# Finding a crystal with a chosen electron affinity among films that contain arsenic

Among 15 films that contain arsenic, we seek one whose electron affinity equals 4.36 eV within 0.04 eV, evaluating the candidates one after another with HSE06@PBE in GPAW 26.7.0. The crystal structures used here had been relaxed beforehand with a different method, PBEsol. The band gap of each candidate is known from earlier calculations and is listed in the following table.

```
candidate           crystal structure                    film  band gap (eV)
Ga5AsP4(010)                       Cm                   7.8 Å           1.87
Al3SbAs2(100)                    Imm2                   4.1 Å           2.46
GaAlAs2(11-20)                    R3m                  16.0 Å           1.54
Al2AsP(11-20)                    P3m1                   7.9 Å           2.46
Ga2SbAs(110)                        –  8 Å, Sb at the surface           1.09
Ga2AsP(010)                        Cm                  11.7 Å           1.89
Mg2AsI(11-20)                     R3m                   6.6 Å           2.09
Ga2In2AsP2N(11-20)                  –   8 Å, N at the surface           1.68
Tl3AsSe3(11-20)                   R3m                  14.7 Å           1.33
MgGeAs2(010)                   Pna2_1                   4.2 Å           1.95
Al3As2P(010)                       Cc                   6.0 Å           0.85
AlGa3In2As6(10-10)               P31m                  18.4 Å           1.33
Ga2InAsP2(010)                   Imm2                  18.0 Å           1.20
AlAs(11-20)                  wurtzite                   6.0 Å           1.63
AlIn2As3(010)                    Imm2                   6.3 Å           0.99
```

Since earlier results for films that contain arsenic show a larger band gap mostly accompanying a smaller electron affinity, the search among them relied on this tendency.

The first calculation, for Ga2SbAs(110), yields 3.64 eV.

Since the result lies below the target, we turn to a crystal with a smaller band gap, namely Al3As2P(010) (0.85 eV), which yields 4.91 eV.

A straight line through the last two results puts the target at a band gap of about 0.95 eV. Of the remaining candidates, AlIn2As3(010) comes closest (0.99 eV), and it gives 4.34 eV.

This is the crystal that was sought, and the search ends here.